# Which strain along [0001] under uniaxial stress gives the target density for MoS2 (R3m)

The question was at which strain along [0001] under uniaxial stress the density of MoS2 (R3m) reached 5.125 g/cm³, within 0.007 g/cm³. I answered it with calculations using PET-OMat-S+D3(BJ) in UPET. I was limited to runs at -1, 0, +1 and +2 %, so no intermediate settings were tried.

My first run was at 0 %. It gave 5.076 g/cm³.

The result so far was too low, and stretching a crystal usually lowers its density. That pointed to −1 % as the next setting, which gave 5.120 g/cm³.

That matched the target of 5.125 g/cm³ within the tolerance, so I stopped.